Which of 17 crystals of space group P3m1 has a volume per atom of 29.3 Å³, within 0.7 Å³? Calculations with LDA in SIESTA answer this, one candidate at a time. The mean atomic mass is already known for every candidate and is listed in the table below.

```
candidate    mean atomic mass (u)
Cd6Se5S                     91.78
AlGaBAs3                    55.38
Ta3Ge2Sn3C4                 91.02
SiGe                        50.36
Zn3TeS2                     64.64
NbWTe2SeS                  107.16
TiPbSeC                     86.51
Bi8PSe3                    161.64
LiPO2                       17.48
Co5CuPt2                    93.55
Ga4Cu4Se5S3                 64.01
ZnSnN2                      53.03
TiSi2GeO8                   25.39
Cd6TeSe5                    99.74
HfWSeS3                     89.58
LiAlS2                      24.51
ZrGe3Sn4                    97.99
```

Previous calculations on crystals of space group P3m1 indicate that the volume per atom is mostly larger where the mean atomic mass is higher. This relation, limited to crystals of space group P3m1, is used to choose the next candidate.

For the first candidate, AlGaBAs3, the volume per atom is found to be 19.5 Å³.

As the last result is too low, we move to NbWTe2SeS, whose mean atomic mass is higher at 107.16 u, and obtain 21.9 Å³.

Being too low, this points towards a higher mean atomic mass. The candidate Bi8PSe3, with a mean atomic mass of 161.64 u, gives 29.0 Å³.

This meets the target 29.3 Å³ within the tolerance, and the search among the crystals concludes after three runs.